The task is to find the strain along [100] under uniaxial stress at which the volume per atom of Hg2IO (C2/c) reaches 25.242 Å³, within 0.010 Å³. This is answered by calculations with PET-MAD-S 1.6+D3(BJ) in UPET. Only the settings -0.8, 0, +0.8 and +1.6 % are available for the runs.

Starting at 0 %, the calculation gives 25.299 Å³. The value is too high, but the direction in which to move is not yet known. A second run is therefore made at −0.8 %, giving 25.401 Å³. A linear estimate from the last two results places the target at about +0.45 %. The closest setting available, +0.8 %, gives 25.248 Å³. This lies within the tolerance of the target value, and no further runs are needed.